The aim is to find the pressure at which VHI (P6_3/mmc) reaches a lattice parameter c of 6.765 Å, to within 0.020 Å. We use PBE calculations, run in GPAW 26.7.0. The settings we can compute are limited to 0, 2, 4 and 8 GPa.

We start at 0 GPa, which gives 7.143 Å.

The value so far is too high. Since pressure usually shortens the lattice parameters, the next setting to try is 4 GPa, which gave 6.932 Å.

The linear estimate from the last two runs is about 7.2 GPa. The nearest setting we can use is 8 GPa, and it gives 6.774 Å.

That is within the tolerance, so the search stops here.